# Searching crystals that contain boron for a target effective hole mass

The search is for a crystal among 12 crystals that contain boron whose effective hole mass is 0.24 mₑ, within 0.01 mₑ. Candidates are calculated one at a time with LDA in GPAW 26.7.0.

Earlier calculations give the band gap of each candidate, as listed below.

| candidate | band gap (eV) |
|---|---|
| GaBAsN (P-6m2) | 0.57 |
| Al2GaBAs4 (P-42m) | 0.54 |
| ZnAlBS4 (I-4) | 2.81 |
| Al5BPN5 (P3m1) | 1.49 |
| B4SbAsP2 (Pmm2) | 0.64 |
| GaBSbAs (R3m) | 0.55 |
| LuBSe3 (R-3c) | 1.45 |
| B2SbP (P-4m2) | 0.56 |
| BP (wurtzite) | 0.79 |
| Ga2BP3 (I-4m2) | 0.46 |
| GaBAsP (R3m) | 0.50 |
| InBN2 (P-4m2) | 0.95 |

Previous results for crystals that contain boron show band gap and effective hole mass rising mostly together, those with a larger band gap having a larger effective hole mass. This guides the selection.

The first candidate is ZnAlBS4, whose effective hole mass comes out as 1.03 mₑ. The result is too high. The next candidate therefore has a smaller band gap: GaBAsP, at 0.50 eV, which gives 0.22 mₑ. By a linear estimate, a band gap of about 0.56 eV should meet the target. Among the remaining crystals, B2SbP lies nearest with 0.56 eV. Its result is 0.24 mₑ. It is thus the crystal that was looked for.